Finding the biaxial strain in the (0001) plane that gives AlBPN (P-6m2) a target maximum zone-centre phonon frequency without LO shift

I searched for the biaxial strain in the (0001) plane that gives AlBPN (P-6m2) a maximum zone-centre phonon frequency without LO shift of 1093.8 cm⁻¹, accepting a deviation of 6.0 cm⁻¹. All runs used PBE+D3(BJ) with Quantum ESPRESSO 7.5. Calculations can only be run at the following settings: -2.4, -1.6, -0.8 and 0 %.

At 0 %, the calculation gives 1020.6 cm⁻¹.

An extreme setting was used first, and the value it produced is too low. The remaining options are all on one side, so the next run is at −0.8 %, with the result 1051.0 cm⁻¹.

Linearly, the target would be reached at about −1.93 %. The nearest setting available is −1.6 %, and it yields 1081.9 cm⁻¹.

Since the previous step helped but did not suffice, −2.4 % was tried next and gave 1113.5 cm⁻¹.

The search ends without a suitable setting. The target of 1093.8 cm⁻¹ lies between the results for −2.4 % and −1.6 %, which are neighbouring settings, but neither result falls within the tolerance. The closer of the two is −1.6 %, with 1081.9 cm⁻¹. A linear interpolation between the two results reaches the target at roughly −1.90 %.